Calculations with LDA in SIESTA are used to find, among 9 crystals of space group P2/m, one whose volume per atom equals 18.386 Å³ within 0.500 Å³. One candidate is calculated at a time.

For every candidate, the mean atomic mass is available in advance, as shown here.

```
candidate	mean atomic mass (u)
ZrTaC2	74.0
CuAu3Sn4	141.2
TiPtS4	61.9
NbSnSe2S2	72.3
NbVC	52.0
TaSnSe4	102.6
GeSnSe4	84.5
WMo3O8	50.0
MnGaSe2I	81.9
```

Earlier results for crystals of space group P2/m show that those with a higher mean atomic mass mostly have a larger volume per atom. This guides the choice of the next candidate. The first candidate is GeSnSe4, with a volume per atom of 23.105 Å³. To bring the result down, a crystal with a lower mean atomic mass is chosen, namely WMo3O8 at 50.0 u, and it yields 10.673 Å³. A straight line through the last two results puts the target at a mean atomic mass of about 71.4 u. Of the remaining candidates, NbSnSe2S2 comes nearest (72.3 u) and gives 22.158 Å³. On a straight line through the last two points, the target corresponds to a mean atomic mass of approximately 65.0 u. The nearest remaining crystal, TiPtS4 (61.9 u), gives 17.477 Å³. The search closes here without a result. According to the results collected and the rule used to guide the search, a crystal meeting the aim would have a mean atomic mass from 61.9 u to 72.3 u, and no untried candidate lies in this range. The closest approach, 17.477 Å³, belongs to TiPtS4.